Dependence of the mean nearest-neighbour distance of Cs2InAgCl6 (Fm-3m) on share of Cl replaced by Br

For Cs2InAgCl6 (Fm-3m), we seek the share of Cl replaced by Br at which the mean nearest-neighbour distance comes to 2.8856 Å within 0.0080 Å, using PBEsol calculations in the unnamed plane-wave code. Calculations are available only at 0, 16.7, 50, 83.3 and 100 %, so the answer must be chosen from these settings.

The first run, at 16.7 %, gives 2.7876 Å. The value is below the target. As a single point gives no direction, the next run is at 83.3 %, which yields 2.8801 Å. The target is reached at 83.3 %, where the value is 2.8801 Å. In all, two runs were needed.